The question here is at which share of Bi replaced by Sb the mean nearest-neighbour distance of Bi (R-3m) reaches 3.0387 Å, within 0.0080 Å, and calculations with PBEsol in the unnamed plane-wave code are used to answer it. At our disposal are runs at the settings 0, 12.5, 50, 87.5 and 100 % and at no others, and it is within this set that the answer has to be found.

The first run, at 100 %, gives 2.9206 Å. The search began at an end of the available settings, where the result proved too low. With every remaining option on the opposite side, the natural next step was 50 %, and it produced 3.0018 Å. On a linear estimate based on the last two runs the target lies at roughly 27 %. Of the settings available, 12.5 % comes closest, and there the result is 3.0378 Å. That is close enough to 3.0387 Å, so no further run is needed.